The mean nearest-neighbour distance of LiCl (rock salt) as a function of biaxial strain in the (111) plane

The aim is to find the biaxial strain in the (111) plane that brings the mean nearest-neighbour distance of LiCl (rock salt) to 2.5795 Å within 0.0020 Å, using PBE calculations performed in CP2K 2026.2. The available runs are restricted to the settings 0, +1, +2 and +3 %.

The search starts at +2 %, where the result is 2.6070 Å. As the current value is too high and stretching a crystal usually moves its atoms apart, the search moves to 0 %. The result there is 2.5800 Å. With this result the target of 2.5795 Å is met within the tolerance, and the search ends.